We want to find the number of layers at which WPBr (R3m) has an energy above the bulk of 1.009 J/m², give or take 0.010 J/m². To get there, we run PBE+D3(BJ) in VASP 6.6.1. Keep in mind that the choices are 1, 2, 3 and 5 layers. We can't do a run at any other setting.

At 2 layers, the result is 1.187 J/m². The value is above the target, but one run doesn't tell us which way to move. At 1 layer we get 1.014 J/m². That's within the tolerance of the target, so we can stop here.